Pressure as a route to a target lattice parameter a in Sr2RuSnO6 (I4/m)

For Sr2RuSnO6 (I4/m), we seek the pressure at which the lattice parameter a comes to 5.4654 Å within 0.0060 Å, using PBEsol calculations in the unnamed code. Calculations are available only at 0, 2.5, 5 and 10 GPa, so the answer must be chosen from these settings.

In the first run, at 2.5 GPa, the value obtained is 5.5480 Å. The value so far is too high. Since pressure usually shortens the lattice parameters, the next run uses 5 GPa, which gives 5.5193 Å. A linear estimate from the last two results puts the target at about 9.7 GPa, so the run is made at 10 GPa, the closest setting available, and gives 5.4670 Å. This meets the target: at 10 GPa, the value is 5.4670 Å, found after three runs.